# A target band gap sought within crystals with the zinc-blende structure

The aim is to identify, among 10 crystals with the zinc-blende structure, one whose band gap equals 1.67 eV within 0.10 eV. Each candidate is calculated separately in VASP using HSE03. The calculations start from structures that had already been relaxed at the PBEsol level. The following table lists the candidates together with their mean atomic mass, which is already known.

```
candidate	mean atomic mass (u)
ZnSe	72
PtSe	137
ZnS	49
AlSb	74
CuI	95
HgTe	164
CdS	72
CdSe	96
HgS	116
SnC	65
```

The search is guided by earlier results for crystals with the zinc-blende structure: in these, a higher mean atomic mass is mostly accompanied by a smaller band gap. HgTe is taken as the starting candidate, and its band gap is found to be 0.00 eV. Too low. The search turns to HgS, whose mean atomic mass of 116 u is lower, and finds 0.25 eV. With the value too low, CdS is chosen next for its lower mean atomic mass of 72 u. The calculation returns 1.98 eV. The straight line defined by the last two results meets the target at a mean atomic mass of approximately 80 u. The next calculation is therefore for AlSb, whose mean atomic mass of 74 u is the closest available, and it gives 1.70 eV. This is close enough to the target of 1.67 eV, and the search concludes with this crystal after four runs.